Search over biaxial strain in its plane for the target band gap of PtSnS4 (single layer)

Runs with PW91 in FLEUR determine at which biaxial strain in its plane the band gap of PtSnS4 (single layer) equals 1.404 eV, within 0.007 eV. A relaxation with PBEsol precedes these calculations and supplies the crystal structures. Only the settings 0, +1.2, +2.4 and +3.6 % are available for runs.

Starting at 0 %, the calculation gives 1.255 eV.
The first run uses a setting at the end of the available range and gives a value that is too low. Only settings on one side remain, so the next run uses +1.2 %, which gives 1.310 eV.
A straight line through the two latest results meets the target near +3.3 %, so the next run uses +3.6 % and returns 1.402 eV.
This value falls within the tolerance, and the search concludes.

The table below lists all runs described above in the order in which they were made.

| strain (%) | band gap (eV) |
|---|---|
| 0 | 1.255 |
| 1.2 | 1.310 |
| 3.6 | 1.402 |